Going through crystals that contain magnesium for one with the wanted density

Looking for a density of 5.96 g/cm³ within 0.10 g/cm³ among 11 crystals that contain magnesium, calculating one candidate at a time with PBE in the unnamed code.

For guidance, the mean atomic mass of each candidate, already known:

```
candidate          mean atomic mass (u)
Mg2Zn3O (P6/mmm)                   43.5
MgSc2C2 (P4/mmm)                   27.6
KMgF3 (P4/mmm)                     24.1
MgCd3Te4 (I-42m)                  109.0
MgO (P4mm)                         20.2
MgMoH4 (P4/mmm)                    20.7
MgO3 (Cu3Au type)                  18.1
MgHf2O2 (I4/mmm)                   82.7
Mg3Cd2Te5 (I-4m2)                  93.6
MgH2 (Pm)                           8.8
Mg2Ti2O3 (R-3m)                    27.5
```

Earlier work on crystals that contain magnesium suggests a rule of thumb: where the mean atomic mass is higher, the density is mostly higher too. We follow it here.

We started with MgHf2O2. Its density comes out at 8.57 g/cm³. Too high, so we chose MgSc2C2, with a lower mean atomic mass of 27.6 u. It gives 2.47 g/cm³. That falls short. Trying a higher mean atomic mass with Mg2Zn3O (43.5 u) gives 4.43 g/cm³. After three runs, the search ends without a suitable crystal. By the guiding rule and what we've computed, its mean atomic mass should lie between 43.5 u and 82.7 u. No untried candidate does. The best we got was 4.43 g/cm³, for Mg2Zn3O.